Setting the lattice parameter a of KSb2 (C2/m) by way of the share of K replaced by Sr

The aim is to find the share of K replaced by Sr at which KSb2 (C2/m) has a lattice parameter a of 13.48 Å, to within 0.02 Å. The runs use PBE in VASP. Calculations can be done at 0, 8.33, 16.67 and 25 % and at no other setting.

Run one is at 16.67 % and yields 13.31 Å.

The value is below the target. To see which way the setting acts, we try 25 % and get 13.11 Å.

Drawing a straight line through the last two results gives roughly 9.6 %. The nearest setting we can use is 8.33 %, and it gives 13.44 Å.

That was the right way, though not far enough. A run further on, at 0 %, gives 13.55 Å.

Between 0 % and 8.33 % there are no other settings, and the target of 13.48 Å lies between their results. Neither result is within the tolerance, so no setting fits. The best we have is 8.33 %, giving 13.44 Å. A linear estimate places the target near 5.3 %.